## Selection of a crystal with a target maximum zone-centre phonon frequency without LO shift from crystals of the ReO3 type

The question addressed here is which of 10 crystals of the ReO3 type has a maximum zone-centre phonon frequency without LO shift of 424.7 cm⁻¹, within 10.0 cm⁻¹. The maximum zone-centre phonon frequency without LO shift is calculated with PBEsol in VASP 6.6.1, one candidate at a time.

For each candidate, the bulk modulus has been obtained in earlier calculations. These values are as follows.

| candidate | bulk modulus (GPa) |
|---|---|
| Au3N | 120 |
| InF3 | 93 |
| MoO3 | 224 |
| ScF3 | 98 |
| ReO3 | 259 |
| WSe3 | 84 |
| AlF3 | 132 |
| YF3 | 78 |
| WO3 | 247 |
| OsO3 | 250 |

Earlier results for crystals of the ReO3 type show that those with a higher bulk modulus mostly have a higher maximum zone-centre phonon frequency without LO shift. This guides the choice of candidates.

1. The first candidate is ReO3, whose maximum zone-centre phonon frequency without LO shift comes out as 719.4 cm⁻¹.
2. Since the value is too high, a candidate with a lower bulk modulus follows, namely ScF3 with 98 GPa. The calculation gives 455.9 cm⁻¹.
3. A straight line through the last two results puts the target at a bulk modulus of about 79 GPa. Of those left, YF3 comes nearest (78 GPa), and it gives 426.3 cm⁻¹.

The search is complete, since this crystal meets the target, 424.7 cm⁻¹.